# On the change in volume per atom of indium-doped crystals and the search for a target value

The aim is to find, among 11 indium-doped crystals, a crystal whose change in volume per atom equals 2.50 % to within 0.10 %. Candidates are evaluated successively by MACE-MPA-0 calculations with MACE 0.3.16. The following table gives the distance to the site's neighbours of the candidates, taken from previous calculations.

| candidate | crystal structure | defect | mean distance to neighbours (Å) |
|---|---|---|---|
| Si5Ge7Sn2 | Imm2 | In-doped, cell of 28 atoms | 2.6260 |
| Ge2SiN4 | Cc | In-doped, cell of 28 atoms | 2.1264 |
| Si5SnC6 | Cm | In-doped, cell of 36 atoms | 2.1927 |
| Si5GeN8 | Pm | In-doped, cell of 28 atoms | 2.0446 |
| Ga2HgS4 | I-4 | In-doped, cell of 35 atoms | 2.5234 |
| SiGe3Sn2 | P3m1 | In-doped, cell of 36 atoms | 2.7843 |
| SrTiO3 | cubic perovskite | In-doped, cell of 40 atoms | 2.8165 |
| Al6CuPt | P4/mmm | In-doped, cell of 32 atoms | 2.9523 |
| Ba5Sn3 | I4/mcm | In-doped, cell of 32 atoms | 3.9081 |
| ZnGeO3 | R-3 | In-doped, cell of 40 atoms | 2.1602 |
| LiCdC12 | P6/mmm | In-doped, cell of 56 atoms | 3.6683 |

For indium-doped crystals, prior data suggest that the distance to the site's neighbours and the change in volume per atom move in opposite directions: a larger distance to the site's neighbours mostly coincides with a smaller change in volume per atom. This relation is used to guide the search. Calculation of the change in volume per atom of In-doped Si5Ge7Sn2, the first candidate, gives 2.30 %. The value lies below the target. The next candidate, In-doped Ga2HgS4, has a smaller distance to the site's neighbours of 2.5234 Å and gives -0.44 %. The result for In-doped Ga2HgS4 moved away from the target, contrary to the rule of thumb, indicating that the distance to the site's neighbours is not the only factor. The search continues. With the result too low, In-doped Ge2SiN4 is selected for its smaller distance to the site's neighbours (2.1264 Å). Its calculated value is 2.92 %. Drawing a straight line through the last two points, the target corresponds to a distance to the site's neighbours near 2.1760 Å. Of those left, In-doped ZnGeO3 is closest at 2.1602 Å, and its result is 2.42 %. With this result, the desired crystal has been found after four runs in total.